Calculations with r2SCAN in the unnamed plane-wave code are used to find, among 9 crystals that contain germanium, one whose minimum optical phonon frequency is 56.8 cm⁻¹ within 9.0 cm⁻¹. Candidates are taken one at a time.

Values of the volume per atom for all candidates, obtained in earlier calculations, are collected in the table below.

| candidate | structure | volume per atom (Å³) |
|---|---|---|
| MgGeN2 | I-42d | 11.721 |
| K2GeF6 | P-3m1 | 13.973 |
| Si4GeC5 | I-4 | 10.631 |
| Si3Ge4Sn | P-4m2 | 22.985 |
| Be2Ge | antifluorite | 12.812 |
| MgGeP2 | I-42d | 22.055 |
| LaSi2Ge2 | P-3m1 | 21.713 |
| HfSi5Ge6 | C2 | 22.610 |
| LuNbSiGeO8 | I-4m2 | 11.258 |

Earlier results for crystals that contain germanium show that those with a larger volume per atom mostly have a lower minimum optical phonon frequency. This trend, which holds for crystals that contain germanium, guides the choice of candidates. The first calculation, for LaSi2Ge2, yields 93.9 cm⁻¹. Since the result exceeds the target, HfSi5Ge6 is chosen next for its larger volume per atom of 22.610 Å³. Its value is 61.7 cm⁻¹. Being within the tolerance, this crystal satisfies the search, and no further candidates are examined.